The volume per atom of Ba2SrO3 (P-3m1) as a function of pressure

The question is this. At which pressure does the volume per atom of Ba2SrO3 (P-3m1) reach 19.885 Å³, within 0.050 Å³? We answer it with calculations using SevenNet-l3i5 in SevenNet 0.13.0. The choice is restricted. Runs are possible at 0, 1, 2, 3 and 4 GPa, and not at values in between.

The search begins at 3 GPa, and this run gives 19.785 Å³.

Here the result is too low. Since pressure lowers the volume per atom, we can tell where to look rather than guess. The next run uses 2 GPa, and it yields 20.022 Å³.

We have now tried 2 GPa and 3 GPa, which sit next to each other among the settings. Their results lie on either side of 19.885 Å³, but neither is close enough. The best we can report is 3 GPa, with 19.785 Å³. A straight line between the two points meets the target at roughly 2.6 GPa.